To find a Debye temperature of 409 K, within 10 K, among 11 crystals that contain scandium, we calculate the Debye temperature of single candidates in turn, with MACE-MPA-0 in MACE 0.3.16. Each candidate's mean atomic mass is already available. The table below collects these values.

\begin{tabular}{lr}
\hline
candidate & mean atomic mass (u) \\
\hline
Sc2N (I4\_1/amd) & 35 \\
ScInSiSnO7 (P1) & 38 \\
SrSc2ZrO6 (Pmc2\_1) & 36 \\
Sc3AlO (Pm-3m) & 36 \\
Sr2ScRuO6 (Fm-3m) & 42 \\
Sc2AlIn2N5 (C2/m) & 42 \\
Sc2Ti2O7 (Fd-3m) & 27 \\
ScAlSi2O7 (C2) & 22 \\
Sc2AlGa (Cmmm) & 47 \\
Sc2Zn2AlGaO8 (Pm) & 32 \\
ScInBi2O6 (R3) & 67 \\
\hline
\end{tabular}

To choose the next candidate, we use a trend seen in earlier results for crystals that contain scandium: where the mean atomic mass is higher, the Debye temperature is mostly lower. The first candidate is Sc2Zn2AlGaO8, and its Debye temperature comes out as 547 K. The result is above the target. We therefore try Sc2AlGa, with a higher mean atomic mass of 47 u, and obtain 411 K. This is the crystal we were looking for, and the search ends here after two runs.